Which of these 12 crystals that contain tungsten has a density of 8.6 g/cm³, within 0.4 g/cm³? We calculate the density for one candidate at a time, using PBE+D3(BJ) in VASP 6.6.1.

The table below lists the mean atomic mass of each candidate, which we already know.

| candidate | structure | mean atomic mass (u) |
|---|---|---|
| WSO | R3m | 77.30 |
| WC | Cmmm | 97.93 |
| WS2 | P2_1 | 82.65 |
| WBrCl3O | P1 | 64.35 |
| WTe2 | P6_3/mmc | 146.35 |
| WCl6 | R-3 | 56.65 |
| WSe2 | P1 | 113.93 |
| WS2 | C2/m | 82.65 |
| WF | R3m | 101.42 |
| WSe2 | Cm | 113.93 |
| AuW | zinc blende | 190.41 |
| WSi2 | I4/mmm | 80.00 |

Here is a helpful pattern from earlier results: among crystals that contain tungsten, the mean atomic mass and the density mostly rise together. So we let the mean atomic mass guide our choice. First we calculate WCl6 and get a density of 3.6 g/cm³. That is too low, so next we try a crystal with a higher mean atomic mass: WSe2 (P1), whose mean atomic mass is 113.93 u. It gives 8.7 g/cm³. That is the crystal we wanted. The search ends here.